Using VASP with rev-vdW-DF2, we search for the biaxial strain in the (0001) plane at which the density of Ge3I4Br2 (P-3m1) equals 4.73 g/cm³, allowing 0.01 g/cm³. Runs can be performed at -2, -1, 0, +1 and +2 %, but not at any intermediate setting.

We start at 0 %, which gives 4.84 g/cm³. The result so far is too high. Since stretching a crystal usually lowers its density, we move to +2 %, which gives 4.73 g/cm³. This lies within the tolerance, which completes the search.